A target effective hole mass among crystals of three elements

Among 11 crystals of three elements, the task is to identify a crystal whose effective hole mass equals 0.9 mₑ within 0.1 mₑ. Each candidate in turn is calculated with PBEsol in SIESTA.

Earlier calculations provide the band gap of each candidate, and the table below summarises them.

```
candidate         band gap (eV)
ZnGa2S4 (spinel)          1.311
Pb2SeS (P-4m2)            0.365
TiZnN2 (I-42d)            1.697
Al7InN8 (Cm)              2.792
Na2SnO3 (Cmcm)            1.815
Sc3In5N8 (Cmm2)           1.035
W3MoS12 (P4)              0.967
Cd7Se2S5 (R3m)            0.722
YTaO4 (P-4m2)             2.272
Cs2PtCl6 (Fm-3m)          1.795
Ga5In2P7 (R3m)            1.060
```

For crystals of three elements, it is known from earlier results that the band gap and the effective hole mass mostly rise together: those with a larger band gap tend to have a larger effective hole mass. This served as a guide in choosing.

1. The search begins with Sc3In5N8, for which the calculation gives 0.7 mₑ.
2. The value falls short of the target, and the search therefore moves to a larger band gap. For ZnGa2S4, with a band gap of 1.311 eV, the result is 0.7 mₑ.
3. This is too low, so a crystal with a larger band gap is tried next: TiZnN2, whose band gap is 1.697 eV. It gives 1.0 mₑ.

This crystal is therefore the one that was sought, found after three runs.